### Selecting among crystals of space group R-3m by transverse speed of sound

We search 11 crystals of space group R-3m for one with a transverse speed of sound of 3.691 km/s. A deviation of up to 0.100 km/s is accepted. Each candidate is calculated in turn with SevenNet-0 in SevenNet.

For every candidate, the mean atomic mass is known beforehand. The following table gives it.

| candidate | mean atomic mass (u) |
|---|---|
| TiMoN2 | 43 |
| Co2RhIr | 103 |
| Cs2Sc2SO3 | 54 |
| Au4Ru | 178 |
| AlCuO2 | 31 |
| MnFeCo3Ni3 | 58 |
| HgSbSe2 | 120 |
| Sc3In2N5 | 43 |
| InFe2Co4Pb | 84 |
| Ni4N | 50 |
| Co3Sn2Te2 | 96 |

Earlier results for crystals of space group R-3m help here. In them, mean atomic mass and transverse speed of sound mostly move in opposite directions. The choice of candidate follows from this. First, Co2RhIr is calculated. Its transverse speed of sound is 2.173 km/s. The result is too low. The search moves to a lower mean atomic mass. The next candidate is AlCuO2, at 31 u. It yields 3.759 km/s. This value is close enough to 3.691 km/s. The search is complete after two runs.